Target mean nearest-neighbour distance of MoSe2 (single layer) and the corresponding biaxial strain in its plane

The question is at which biaxial strain in its plane the mean nearest-neighbour distance of MoSe2 (single layer) comes to 2.5181 Å, within 0.0010 Å. It was answered by calculations with PBEsol using VASP 6.6.1. Only the values -1.5, 0, +1.5 and +3 % can be sampled in the calculations.

The calculation at 0 %, the first of the series, gave 2.5246 Å.

The result up to this point was too high. This, together with the fact that stretching a crystal usually moves its atoms apart, led to -1.5 % being calculated next, and 2.5186 Å was obtained. The value agrees with the target of 2.5181 Å within the tolerance, and the search was therefore stopped after two runs.